I have 12 crystals of space group Cmcm to choose from and want one with an electronic permittivity of 3.431, within 0.200. The electronic permittivity is calculated with PBE in VASP 6.6.1, candidate by candidate. The table shows the band gap of the candidates, taken from earlier calculations.

| candidate | band gap (eV) |
|---|---|
| Li4GeS4 | 2.1 |
| KTaO3 | 4.1 |
| CsAuSe | 1.7 |
| K2AgSb | 1.2 |
| LiMgVO4 | 3.3 |
| MgHfO3 | 3.0 |
| Li4GeS2O2 | 1.9 |
| NaHO | 2.8 |
| NaBF4 | 7.8 |
| Li4SiO4 | 5.3 |
| Li4GeO4 | 4.1 |
| NbAsO4 | 1.4 |

Earlier results for crystals of space group Cmcm show that those with a larger band gap mostly have a lower electronic permittivity. I use this to guide my choice.

I start with MgHfO3, whose electronic permittivity comes out as 4.276.

That is too high, so I turn to a crystal with a larger band gap: KTaO3, whose band gap is 4.1 eV. It gives 2.728.

From the last two results, a straight line suggests a band gap near 3.6 eV. I take LiMgVO4, the nearest of those left at 3.3 eV, and obtain 3.566.

That matches the target of 3.431, and I stop after three runs.